Among 13 crystals of space group Pm, the one with a density of 11.02 g/cm³, within 0.20 g/cm³, is sought. Candidates are calculated one after another with PBEsol, using GPAW.

For each candidate, the mean atomic mass is known in advance. The values are:

| candidate | mean atomic mass (u) |
|---|---|
| Si5Ge8Sn6C | 72.3 |
| PdIrSiGe | 99.8 |
| Ni6Pd2SiGe7 | 68.8 |
| Si3Ge8Sn6C3 | 70.7 |
| Ag6AsPSe8 | 86.6 |
| GeSn6C | 99.6 |
| Ga4SbAs3 | 78.2 |
| CoPtSiGe | 88.7 |
| Ni3Pd2PtSiGe2 | 84.1 |
| NiCuAg4Sn2 | 98.9 |
| NiPd2IrGe4 | 94.3 |
| Mg2ZnCdO4 | 36.3 |
| Al3InP4 | 40.0 |

In selecting candidates, use was made of the observation that crystals of space group Pm with a higher mean atomic mass mostly have a higher density, according to earlier results. The first calculation, for Ni3Pd2PtSiGe2, yields a density of 10.59 g/cm³. The value falls short of the target. The next candidate therefore has a higher mean atomic mass: Ag6AsPSe8, at 86.6 u, which gives 6.06 g/cm³. The calculation for Ag6AsPSe8 moved the result away from the target, in contradiction to the rule of thumb. The mean atomic mass alone does not decide the outcome, and further candidates are calculated. Since the result is too low, PdIrSiGe is chosen next for its higher mean atomic mass of 99.8 u. Its calculated value is 11.06 g/cm³. As the result lies within the tolerance, the search ended with this crystal.